Goal: among 17 crystals that contain aluminium, find one with a maximum zone-centre phonon frequency without LO shift of 805 cm⁻¹ (tolerance 20 cm⁻¹). Each candidate is calculated separately in UPET at the PET-OMat-S level.

Earlier calculations give the volume per atom of each candidate:

| candidate | structure | volume per atom (Å³) |
|---|---|---|
| YAlInN3 | Imm2 | 12.17 |
| Al2SnPbO6 | P4/mmm | 10.78 |
| Al4NiCu | Cmmm | 15.61 |
| LaAl3Ni | I4mm | 19.33 |
| AlCu2Ag | F-43m | 13.99 |
| Al4In2P5N | Cm | 20.63 |
| AlGa3P3N | Pmm2 | 17.99 |
| Nb3AlCu2 | P4/mmm | 15.72 |
| Al2In3AsP4 | R3m | 24.63 |
| AlRuBi2O6 | R-3 | 11.93 |
| Sc2AlIn2N5 | R3m | 11.52 |
| Al6NiCu | P-6m2 | 15.20 |
| Al2CoNi | Pmn2_1 | 12.83 |
| AlGa4InAs6 | P3m1 | 24.72 |
| YScAl2N4 | P4/mmm | 11.25 |
| Al5Cu | R-3c | 15.63 |
| Al6Ni2CuPt3 | Cmmm | 13.69 |

For crystals that contain aluminium, earlier results link a larger volume per atom with a lower maximum zone-centre phonon frequency without LO shift in most cases. Candidates are picked with this in mind.

For Al2In3AsP4, taken first, the maximum zone-centre phonon frequency without LO shift is 437 cm⁻¹. To bring the value up, Al6NiCu is chosen (volume per atom 15.20 Å³, smaller). Result: 343 cm⁻¹. For Al6NiCu the value went the wrong way. The volume per atom alone does not decide the outcome. To bring the value up, Al2SnPbO6 is chosen (volume per atom 10.78 Å³, smaller). Result: 809 cm⁻¹. That matches. Search done after three runs.